Finding the strain along [111] under uniaxial stress at which KNbO3 (cubic perovskite) reaches the wanted volume per atom

The task is to find the strain along [111] under uniaxial stress giving KNbO3 (cubic perovskite) a volume per atom of 13.121 Å³, to within 0.010 Å³. Runs are done with PBE in GPAW. Calculations can be run at -1.2, 0, +1.2 and +2.4 % and at no other settings.

The first run, at 0 %, gives 12.979 Å³. It is known that stretching a crystal usually gives it more volume. With the value too low, the next setting is +2.4 %, and it gives 13.122 Å³. The target, 13.121 Å³, is met within tolerance. Search complete.